A lattice parameter c of 5.581 Å, within 0.030 Å, was sought for MgZnCdO3 (Cmc2_1) by varying the share of O replaced by S. All runs were performed with PBE+D3(BJ) in SIESTA. The settings available for the runs are limited to 0, 16.7, 66.7, 83.3 and 100 %.

At 66.7 %, the first calculation yielded 5.683 Å. The result exceeds the target. Since one run cannot indicate the direction, a further run was made at 83.3 %, which yielded 6.180 Å.

Since the last step led away from the target, the setting was changed to 16.7 %, on the other side, yielding 5.596 Å. The value agrees with the target of 5.581 Å within the tolerance, and the search was therefore stopped after three runs.